The search looks for the pressure that brings the band gap of MoSe2 (P6_3/mmc) to 0.75 eV within 0.01 eV, using LDA calculations in CP2K 2026.2. Runs are possible only at 0, 1, 2 and 4 GPa.

The first run, at 2 GPa, gives 0.60 eV. This is too low, and one run does not show which way to go, so a second run is made at 0 GPa. It gives 0.75 eV. This meets the target 0.75 eV within the tolerance. The search ends here, after two runs.